A volume per atom of 11.507 Å³, within 0.020 Å³, was sought for FeCo6Pt (P4/mmm) by varying the biaxial strain in the (110) plane. All runs were performed with EAM in LAMMPS 22 Jul 2025. Results can be obtained at -1.5, -0.75, 0, +0.75 and +1.5 %, and at no other settings.

The first run, at +1.5 %, gave 11.684 Å³. Because stretching a crystal usually gives it more volume, a value that is too high indicates on which side the next setting should lie. Accordingly, 0 % was tried, with a result of 11.502 Å³. With this, the target was reached to within the tolerance after two runs in total. By interpolation between the runs, a value of exactly 11.507 Å³ would be reached at about +0.041 %.